We look for the strain along [001] under uniaxial stress that brings the volume per atom of In8Te3SeS4 (Cmm2) to 27.32 Å³, allowing a tolerance of 0.03 Å³. The calculations use PBEsol in VASP 6.6.1. Since calculations could be done at -1.5, -0.75, 0, +0.75 and +1.5 % only, the question must be answered among these values.

We begin at 0 % and obtain 27.07 Å³.

The value so far is too low. Since stretching a crystal usually gives it more volume, the next setting to try is +0.75 %, which gives 27.21 Å³.

Fitting a straight line to the last two runs puts the target at about +1.34 %. We take +1.5 %, as close as we can get, and find 27.34 Å³.

We have thus reached 27.32 Å³ within the tolerance, and the search finishes here.

The runs described above are listed below in the order in which they were carried out.

```
strain (%)  volume per atom (Å³)
0                          27.07
0.75                       27.21
1.5                        27.34
```